**Finding the strain along [100] under uniaxial stress at which AlInAs2 (P-4m2) reaches a target mean nearest-neighbour distance**

This workflow looks for the strain along [100] under uniaxial stress that brings the mean nearest-neighbour distance of AlInAs2 (P-4m2) to 2.5049 Å, allowing a deviation of 0.0007 Å, and answers the question with r2SCAN calculations in VASP. The available settings are -1.6, -0.8, 0, +0.8 and +1.6 %, and runs at any other setting are not possible.

The search begins at 0 %, where the calculation gives 2.5136 Å. It is known that stretching a crystal usually moves its atoms apart. With the value so far too high, the workflow continues on the side this indicates and calculates -1.6 %, which yields 2.5045 Å. With this, the target of 2.5049 Å is met within the tolerance, and no further runs are needed.